Calculations with HSE06@PBE in GPAW were used to find the strain along [0001] under uniaxial stress that brings the minimum direct gap of ZnS (wurtzite) to 3.42 eV within 0.01 eV. Prior to these calculations, the crystal structures were relaxed with PBEsol. Within this data set, the setting takes the values -1, -0.5, 0, +0.5 and +1 % only.

Starting at 0 %, the calculation gives 3.49 eV. The result lies above the target. A second run at -1 %, needed to establish the direction, gives 3.55 eV.

A straight line through the last two runs reaches the target at about +1.17 %. The nearest available setting is +1 %, which gives 3.42 eV. This is within the tolerance, and the search ends after three runs.